# Determination of the share of Cd replaced by Hg at which CdCN2 (R-3m) attains a specified lattice parameter b

Calculations with SCAN+rVV10, carried out in VASP 6.6.1, were used to determine the share of Cd replaced by Hg at which the lattice parameter b of CdCN2 (R-3m) equals 3.57 Å within 0.01 Å. The search is restricted to the computed settings, namely 0, 33.3, 66.7 and 100 %.

The run at 100 %, the first of the series, gives 3.64 Å. The search began at the end of the range of settings. That result exceeded the target, which leaves settings in only one direction. Accordingly, 66.7 % followed, with a result of 3.60 Å. A straight line through the last two runs reaches the target at about 42 %. The nearest available setting is 33.3 %, which gives 3.57 Å. This is within the tolerance, and the search ends here.